Question: which of 12 films with (010) faces reaches a work function of 4.87 eV, within 0.05 eV? Candidates are taken one by one and calculated with WC in SIESTA.

The table below collects the mean nearest-neighbour distance for every candidate, as found in earlier calculations.

```
candidate         crystal structure                     film  mean nearest-neighbour distance (Å)
GaInPd(010)                       –   7 Å, Ga at the surface                                2.698
HfWO4(010)                     Pmmm                    3.4 Å                                1.995
CoNiSi2(010)                 Pmn2_1                    5.1 Å                                2.279
InSn(010)                         –  10 Å, In at the surface                                3.205
CaSb2(010)                   P2_1/m                   10.7 Å                                3.061
PdS2(010)                      Pbca                    8.4 Å                                2.164
Cu2SnTe3(010)                  Imm2                   19.3 Å                                2.593
TiPdSi2(010)                 P2_1/m                    7.0 Å                                2.427
Si3Sn3S2O10(010)                  –   10 Å, S at the surface                                1.904
InPdSn(010)                       –   7 Å, Sn at the surface                                2.833
In2TlSn3(010)                     –  10 Å, Tl at the surface                                3.213
NiPtSi2(010)                 Pmn2_1                   10.8 Å                                2.341
```

For films with (010) faces, earlier results suggest that mean nearest-neighbour distance and work function move in opposite directions: a larger mean nearest-neighbour distance usually means a smaller work function. This is how the candidates are chosen.

1. First calculated: GaInPd(010), giving 4.38 eV.
2. Too low, so a smaller mean nearest-neighbour distance is wanted next. CoNiSi2(010), with 2.279 Å, gives 4.89 eV.

So this crystal meets the target 4.87 eV, and no further candidates need to be checked.